Calculations with PBE in CP2K locate the pressure that brings the lattice parameter c of AlGa3O6 (Cm) to 5.8011 Å, within 0.0040 Å. The runs are restricted to 0, 2, 4 and 8 GPa.

A first calculation at 0 GPa yields 5.8382 Å. The value so far is too high. Since pressure usually shortens the lattice parameters, the next run uses 2 GPa, which gives 5.8191 Å. By a straight line through the two latest runs, the target lies at about 3.9 GPa, so 4 GPa is next, giving 5.8006 Å. As this lies within the tolerance, no further runs are needed. The search took three runs.